**Tuning Ta2Nb3N5 (C2/m) to a wanted volume per atom by varying the pressure**

The question is at which pressure the volume per atom of Ta2Nb3N5 (C2/m) reaches 10.20 Å³, within 0.02 Å³. I answered it with PBEsol calculations in the unnamed code. Only the following settings are available for the runs: 0, 4, 8, 12 and 16 GPa.

The first run, at 0 GPa, gives 10.54 Å³. The value so far is too high. Since pressure lowers the volume per atom, the next setting to try is 8 GPa, and that gives 10.30 Å³. Fitting a straight line to the last two runs suggests 11.3 GPa. The closest setting on offer is 12 GPa, and the result is 10.19 Å³. That meets the target within the tolerance, and the search ends here.

For reference, here are all the runs described above, in the order they were made:

| pressure (GPa) | volume per atom (Å³) |
|---|---|
| 0 | 10.54 |
| 8 | 10.30 |
| 12 | 10.19 |